### A search of films with (001) faces for a target electron affinity

Our question is which of 13 films with (001) faces has an electron affinity equal to 0.871 eV, within a tolerance of 0.090 eV. We answer it by calculating one candidate at a time, with HSE06@PBE in GPAW. The crystal structures used here had previously been relaxed with PBEsol.

For each candidate, the band gap is known from earlier calculations and is shown below.

```
candidate,crystal structure,film,band gap (eV)
TeO2(001),–,"9 Å, Te at the surface",3.68
Ta2ZnO6(001),C2,11.7 Å,5.61
Ba2SnO4(001),I4/mmm,19.9 Å,3.99
SrO(001),rock salt,7.7 Å,3.77
CsCl(001),rock salt,6.9 Å,5.88
Al2SiO5(001),Cmcm,9.1 Å,7.11
PbI2(001),rutile,9.5 Å,2.76
MgS(001),rock salt,12.9 Å,3.83
RbCl(001),rock salt,6.5 Å,6.02
LiMgN(001),Pnma,10.0 Å,1.28
LiGaO2(001),P4_12_12,9.6 Å,4.38
NaClO3(001),P2_1/m,6.2 Å,6.89
Si(001),diamond,"4.1 Å, H-capped",2.97
```

It helps to know a trend seen in earlier results for films with (001) faces: a larger band gap usually comes with a smaller electron affinity. We rely on this trend when picking candidates.

The first candidate is RbCl(001), with a calculated electron affinity of 1.030 eV. We are above the target, so we look for a larger band gap. The choice falls on NaClO3(001), with 6.89 eV, which gives 0.952 eV. Its value matches the target of 0.871 eV within the tolerance, so this crystal is the one we sought.